This section determines the share of Ge replaced by Si that brings the lattice parameter c of Ni2PdPtGe4 (Pm) to 6.0570 Å within 0.0070 Å. The calculations use r2SCAN in the unnamed code. The calculations cover only the settings 0, 25, 50, 75 and 100 %.

We begin at 25 % and obtain 6.0445 Å. Too low a value and only one run leave the direction open. A second calculation at 75 % returns 5.9017 Å. Since the last change leads the wrong way, the next run goes to 0 % on the other side. It yields 6.0615 Å. The result is close enough to the target of 6.0570 Å, so no further run is needed.

All runs from the preceding discussion appear in the table below in the order of their execution.

```
share replaced (%),c (Å)
25,6.0445
75,5.9017
0,6.0615
```